## The band gap of crystals that contain lutetium and the search for a target value

The aim is to find which of 16 crystals that contain lutetium has a band gap of 2.951 eV, within 0.200 eV. The band gap is calculated for one candidate at a time, with PBEsol in FLEUR. Before these calculations, all structures were relaxed with PBE. For all candidates, the mean atomic mass is known in advance. It is listed in the following table.

```
candidate	structure	mean atomic mass (u)
LaLuS3	P2_1/m	82.0
La2LuAl3O9	Cmmm	45.2
LuScN2	P4/mmm	62.0
Lu3ScS4	Pm-3m	87.3
LaLuO3	P2_1/m	72.4
LuHfNbAl	Pmm2	118.3
LuNbO4	P-4m2	55.3
K2LuAgCl6	Fm-3m	57.4
Lu2ScInN4	R3m	70.7
LuClO	P4/nmm	75.5
LaLuSe3	P2_1/m	110.2
LuPdGe	P6_3mc	118.0
LiLuO2	R-3m	53.5
La3LuO6	R-3	68.8
LuAuGe	P6_3mc	148.2
LuNbTe2	P-3m1	130.8
```

Earlier results for crystals that contain lutetium point to a relation between mean atomic mass and band gap. A higher mean atomic mass mostly comes with a smaller band gap. The search is guided by this relation. The first candidate, LuNbTe2, gives 0.000 eV. Being below the target, this calls for a candidate with a lower mean atomic mass. LuClO, at 75.5 u, gives 4.322 eV. A straight line through the last two results puts the target at a mean atomic mass of about 93.0 u. Of the crystals left, Lu3ScS4 comes nearest (87.3 u) and gives 0.000 eV. A straight line through the last two points indicates a mean atomic mass of about 79.2 u, and LaLuS3, whose mean atomic mass of 82.0 u is the nearest among the rest, returns 1.783 eV. The search ended after four runs without a match. The results so far and the rule that guided the search place the wanted crystal at a mean atomic mass between 75.5 u and 82.0 u. None of the untried candidates has a mean atomic mass in that interval. The closest result was that of LaLuS3, at 1.783 eV.